# Candidates for a target Young's modulus among crystals of two elements

Sought: a crystal, out of 12 crystals of two elements, whose Young's modulus is within 10.00 GPa of 135.87 GPa. Method: AM05. Program: Quantum ESPRESSO 7.5. One candidate per run. The mean nearest-neighbour distance of each candidate, known from earlier calculations, is listed below.

| candidate | mean nearest-neighbour distance (Å) |
|---|---|
| ScAs (rock salt) | 2.7074 |
| BP (zinc blende) | 1.9587 |
| InN (rock salt) | 2.3271 |
| InP (zinc blende) | 2.5531 |
| CdO (rock salt) | 2.3577 |
| LiPt (CsCl type) | 2.5153 |
| AlNi (CsCl type) | 2.4754 |
| HfO2 (fluorite) | 2.1801 |
| Ir2Sb (antifluorite) | 2.5924 |
| ScSb (rock salt) | 2.9016 |
| GaAs (zinc blende) | 2.4546 |
| TaC (rock salt) | 2.2186 |

Among crystals of two elements, a larger mean nearest-neighbour distance mostly goes with a lower Young's modulus, according to earlier results. The choice of the next candidate follows this trend.

The first candidate is InN. Its Young's modulus comes out as 256.25 GPa.

The result is too high. InP, with a larger mean nearest-neighbour distance of 2.5531 Å, follows and gives 83.85 GPa.

A straight line through the last two results puts the target at a mean nearest-neighbour distance of about 2.4849 Å. Of the remaining candidates, AlNi comes nearest (2.4754 Å). It gives 215.42 GPa.

Linear estimate from the last two points: target at a mean nearest-neighbour distance of about 2.5224 Å. Closest remaining candidate: LiPt, at 2.5153 Å. Result: 145.54 GPa.

This crystal satisfies the tolerance for the target value 135.87 GPa, which ends the search after four runs.